The strain along [001] under uniaxial stress required for Si2GeO6 (C2) to have a density of 2.96 g/cm³, within a tolerance of 0.01 g/cm³, is found through a series of rigid-ion Morse calculations in LAMMPS. Calculations are available only at the settings -2, -1, 0, +1 and +2 %.

The search begins at 0 %, where the result is 3.02 g/cm³. The value obtained so far is too high. Since stretching a crystal usually lowers its density, the next run uses +1 %, which gives 2.99 g/cm³. A linear estimate from the last two results places the target near +2.0 %. The closest setting available, +2 %, yields 2.96 g/cm³. This value lies within the tolerance of the target, so the search stops here.